### Setting the minimum direct gap of ZnInAsSe (R3m) by varying the thickness of a film with (11-20) faces

At which thickness of a film with (11-20) faces does the minimum direct gap of ZnInAsSe (R3m) come to 1.263 eV, within 0.050 eV? This is determined with PBEsol in the unnamed plane-wave code. No settings other than 4.2, 8.3, 12.5 and 16.7 Å were considered in the runs.

At 4.2 Å, the first run yields 1.849 eV.

The first run was made at the extreme setting and gave a value that is too high, so only settings on one side remain. The next run, at 12.5 Å, gives 0.998 eV.

As the target falls between the values obtained at 4.2 Å and 12.5 Å, 8.3 Å is chosen next, lying between them. The result is 1.265 eV.

This result lies within the tolerance, so no further runs are made.